Using GPAW 26.7.0 with PBEsol, the mean nearest-neighbour distance is calculated for candidates from 12 crystals of space group I-42d, one at a time, until one reaches 2.32 Å within 0.03 Å.

For each candidate, the mean atomic mass is available in advance, as follows.

| candidate | mean atomic mass (u) |
|---|---|
| NaPN2 | 20.5 |
| Zn2SiO4 | 31.8 |
| NaInSe2 | 73.9 |
| CdSiP2 | 50.6 |
| ZrSe2 | 83.1 |
| MgSnAs2 | 73.2 |
| CdSiBi2 | 139.6 |
| CaSiAs2 | 54.5 |
| ZnGeAs2 | 72.0 |
| AlAgS2 | 49.7 |
| SnO2 | 50.2 |
| CuSiP2 | 38.4 |

Earlier results for crystals of space group I-42d show that those with a higher mean atomic mass mostly have a larger mean nearest-neighbour distance, and this guides the choice of candidates.

First to be calculated is CaSiAs2, with a mean nearest-neighbour distance of 2.49 Å. This is too high, so a crystal with a lower mean atomic mass comes next: Zn2SiO4, whose mean atomic mass is 31.8 u. It gives 1.74 Å. Linear estimate from the last two results: mean atomic mass about 49.4 u. Closest remaining candidate: AlAgS2, at 49.7 u. Result: 2.33 Å. This crystal is therefore the one being looked for.